# Band gap among crystals of space group I-4

The task is to find, among 8 crystals of space group I-4, one with a band gap of 2.1 eV, within 0.1 eV. Candidates are calculated one by one with r2SCANh in VASP. All structures come from an earlier relaxation with PBEsol.

Already known for all candidates is the mean atomic mass, listed here:

```
candidate   mean atomic mass (u)
AlInCu2Se4                 73.10
GaCuHg2Te4                130.61
BaSrHfTiO6                 54.73
ZrHf2TiO8                  52.01
GaCdSbS4                   61.73
GaAgHg2Te4                136.15
LiGaHg2Te4                123.53
GaCdBiS4                   74.19
```

Earlier results for crystals of space group I-4 show that a higher mean atomic mass mostly goes with a smaller band gap. This guides the choice among these candidates.

First comes BaSrHfTiO6. The calculated band gap is 3.9 eV.

The result is above the target, so we pick a crystal with a higher mean atomic mass. This is GaCdBiS4, with 74.19 u. It yields 2.1 eV.

This crystal is the one we were looking for. The search ends after two runs.